This entry tracks a search for the pressure that brings the band gap of PbTiO3 (P4mm) to 2.71 eV, within 0.01 eV, using HSE06 calculations in VASP 6.6.1. Be aware that the structures were not relaxed with the same method. The relaxation was done earlier with PBEsol. Calculations are available only at the following settings: 0, 4, 8 and 12 GPa.

The search begins at 0 GPa, which gives 2.90 eV. The first run sat at one end of the available settings and its value came out too high. That leaves only the settings on one side, so the next run uses 8 GPa, which gives 2.71 eV. The search is finished: the result lies within the tolerance, reached in two runs.